The question was at which biaxial strain in the (010) plane the volume per atom of NaHO (Pbcm) reached 9.451 Å³, within 0.009 Å³. It was answered with PBEsol calculations in VASP. Runs were available for -0.75, 0, +0.75 and +1.5 %, and only for these.

The first run, at +0.75 %, gave 9.576 Å³. 0 % was run next and gave 9.512 Å³. It lay on the side indicated by physics, since stretching a crystal usually gives it more volume and the value so far had been too high. Taking a straight line through the previous two runs, the target lay at about −0.71 %. −0.75 % was the nearest setting available and gave 9.450 Å³. With this the target of 9.451 Å³ was met within the tolerance, and the search stopped.